### Finding the strain along [1-100] under uniaxial stress that gives Sb2TeSe2 (R-3m) a chosen mean nearest-neighbour distance

The question is at which strain along [1-100] under uniaxial stress the mean nearest-neighbour distance of Sb2TeSe2 (R-3m) reaches 2.8928 Å. A tolerance of 0.0007 Å is allowed. Calculations with PBE+D3(BJ) in CP2K 2026.2 answer it. We can run the calculation at -1.5, -1, -0.5 and 0 %, and at no other setting.

A run at 0 % comes first. It returns 2.9020 Å.

The value so far is too high. We know that stretching a crystal usually moves its atoms apart. The next setting is therefore -1 %. It gives 2.8932 Å.

The target of 2.8928 Å is met within the tolerance. The search stops here.